## CoSn (P6/mmm): finding the share of Co replaced by Ir for a given transverse speed of sound

Target: a transverse speed of sound of 2.834 km/s for CoSn (P6/mmm), within 0.020 km/s. Variable: share of Co replaced by Ir. Method: HSE06 in the unnamed plane-wave code. Only the following settings are available: 0, 33.3, 66.7 and 100 %.

The first run is at 0 %. It gives 3.109 km/s. A value that is too high at an end setting leaves one direction open. The search takes that direction. 66.7 % gives 2.700 km/s. Draw a straight line through the last two results. It meets the target at roughly 45 %. Next run: 33.3 %, giving 2.839 km/s. That meets the tolerance, and the search stops after three runs.